### On the thickness of a hydrogen-capped film with (11-20) faces required for a given minimum direct gap of Ge3Sn (P3m1)

The question considered here is which thickness of a hydrogen-capped film with (11-20) faces gives Ge3Sn (P3m1) a minimum direct gap of 1.22 eV, to within 0.10 eV. It is answered with LDA calculations carried out in GPAW 26.7.0. The crystal structures had been relaxed beforehand with PBEsol. The set of settings at which calculations were possible is limited to 4.2, 6.2, 8.3 and 10.4 Å.

Calculated at 4.2 Å, the value is 2.84 eV. A value that is too high at an extreme setting leaves only one direction open. Accordingly, 8.3 Å was examined next, and it gave 1.17 eV. The target is thus reached within the tolerance, and the search ends here.